At which strain along [001] under uniaxial stress does the band gap of PbTe (rock salt) come to 1.073 eV, within 0.007 eV? Calculations with HSE06 in PySCF give the answer. All crystal structures were first relaxed with PBEsol, and the calculations were then done on those structures. Keep in mind that runs exist for -2.4, -1.2, 0, +1.2 and +2.4 % only.

Starting at +2.4 %, we obtain 1.112 eV. With the first run at the edge of the range and its value too high, there is just one direction left. We continue with 0 % and obtain 1.095 eV. The last two runs, joined by a straight line, point to about -3.1 %. The nearest available setting is -2.4 %. It gives 1.004 eV. Since the results at -2.4 % and 0 % bracket the target, we try -1.2 %, which lies between them, and get 1.061 eV. Neither -1.2 % nor 0 %, which are adjacent settings, gives a result within the tolerance, although 1.073 eV falls between their results. Of the two, -1.2 % is closer, with 1.061 eV. A linear estimate places the crossing at about -0.8 %.